Among 14 crystals of space group Amm2, one with an effective electron mass of 0.311 mₑ, within 0.020 mₑ, is to be found. Candidates are calculated one at a time with LDA in CP2K. Values of band gap from earlier calculations are given for each candidate in the table below.

```
candidate,band gap (eV)
In4SiSnO10,1.253
AlGa2InP4,1.003
SnPbO3,1.106
Al2GaB3N6,1.826
Cd2Ag2AsPO8,0.469
PbZrO3,2.502
Mg3ZnTeS3,1.498
Mg4TeS3,1.436
ZrTiPb2O6,2.070
Al4GaIn3As8,0.768
GaB5P3N3,0.395
MgZn2CdO4,0.618
ZrTiAl4O10,3.161
Al4As3P,1.329
```

The choice was guided by earlier results for crystals of space group Amm2: where the band gap is larger, the effective electron mass is mostly larger as well.

First candidate: ZrTiPb2O6. Result: 0.285 mₑ. Too low. Next comes PbZrO3, whose band gap is larger (2.502 eV). Result: 0.327 mₑ. The target of 0.311 mₑ is met by this crystal. The search is complete after two runs.